The target is a band gap of 4.51 eV ± 0.01 eV for Na2CO3 (C2/m). The biaxial strain in the (001) plane is varied, and each setting is evaluated with revPBE+D3(BJ) in CP2K. Prior to these calculations, the structures had been relaxed using r2SCAN. Only the settings -1.5, 0, +1.5 and +3 % can be used for the runs.

At 0 %, the first calculation yielded 4.48 eV.

A value below the target was obtained, and one run alone gives no direction, so +1.5 % was tried next, with the result 4.44 eV.

From a straight line through the last two points, the target is expected at approximately -1.1 %, so the nearest available setting, -1.5 %, was used next, giving 4.51 eV.

The required value of 4.51 eV is reproduced within the tolerance. No further settings were tried.